We search 16 barium-doped crystals for one with a maximum gap near the Fermi level of 4.84 eV, within 0.20 eV. Each candidate is calculated in turn with PBEsol in GPAW 26.7.0. Earlier calculations give the distance to the site's neighbours for every candidate, as listed here.

\begin{tabular}{lrrr}
\hline
candidate & crystal structure & defect & mean distance to neighbours (Å) \\
\hline
RbI & CsCl type & Ba-doped, cell of 32 atoms & 3.64 \\
SrB4S7 & Pmn2\_1 & Ba-doped, cell of 48 atoms & 3.28 \\
RbMgH3 & cubic perovskite & Ba-doped, cell of 40 atoms & 2.78 \\
Rb2SnBr6 & Fm-3m & Ba-doped, cell of 36 atoms & 3.60 \\
CsRbNaScF6 & F-43m & Ba-doped, cell of 40 atoms & 2.88 \\
CaH2 & Pnma & Ba-doped, cell of 24 atoms & 2.58 \\
NaF & rock salt & Ba-doped, cell of 32 atoms & 2.53 \\
K4ZnP2 & R-3m & Ba-doped, cell of 28 atoms & 3.63 \\
KLaO2 & R-3m & Ba-doped, cell of 28 atoms & 2.64 \\
Sr3CaSe4 & Pm-3m & Ba-doped, cell of 32 atoms & 3.15 \\
KMgP & P4/nmm & Ba-doped, cell of 24 atoms & 3.55 \\
CsKH2F4 & I422 & Ba-doped, cell of 32 atoms & 2.70 \\
CsRbPtI6 & F-43m & Ba-doped, cell of 36 atoms & 3.82 \\
K3ZnH5 & I4/mcm & Ba-doped, cell of 36 atoms & 2.89 \\
K3LiGe4 & Pnma & Ba-doped, cell of 32 atoms & 3.83 \\
PbF2 & fluorite & Ba-doped, cell of 24 atoms & 2.63 \\
\hline
\end{tabular}

Among barium-doped crystals, a larger distance to the site's neighbours has in earlier results mostly gone with a smaller maximum gap near the Fermi level, and we use this to pick the next candidate. The first candidate is Ba-doped CsRbNaScF6, and its maximum gap near the Fermi level comes out as 7.05 eV. This is too high, so we go to a crystal with a larger distance to the site's neighbours: Ba-doped KMgP, whose distance to the site's neighbours is 3.55 Å. It gives 1.66 eV. From the last two results, a linear estimate suggests a distance to the site's neighbours of about 3.15 Å. We take Ba-doped Sr3CaSe4, the nearest remaining crystal at 3.15 Å, and get 2.00 eV. This is too low, so we go to a crystal with a smaller distance to the site's neighbours: Ba-doped K3ZnH5, whose distance to the site's neighbours is 2.89 Å. It gives 3.03 eV. To sum up the search: to reach 4.84 eV, the wanted crystal would need a distance to the site's neighbours somewhere between 2.88 Å and 2.89 Å. This follows from the rule we used and from the results we already have. Among the candidates not yet tried, none has a distance to the site's neighbours in that range, so we end the search here. The best we reached was 3.03 eV, for Ba-doped K3ZnH5.